Our goal: tune the biaxial strain in the (0001) plane until the density of Sc3AlInN5 (R3m) comes to 5.285 g/cm³, to within 0.010 g/cm³. Each run is a PBEsol calculation done in VASP. Keep in mind that runs are possible only at 0, +1, +2 and +3 %, and at no other setting.

Starting at +3 %, we get 5.046 g/cm³. The value so far is too low. We know that stretching a crystal usually lowers its density, so the next setting should be on the side this points to. That is +2 %, and it gives 5.122 g/cm³. A straight line through the last two runs reaches the target at about -0.1 %. The nearest setting we can use is 0 %, and it gives 5.281 g/cm³. That is within the tolerance of the target, so the search ends here.

The table below lists every run from this section, in the order we ran them.

```
strain (%)	density (g/cm³)
3	5.046
2	5.122
0	5.281
```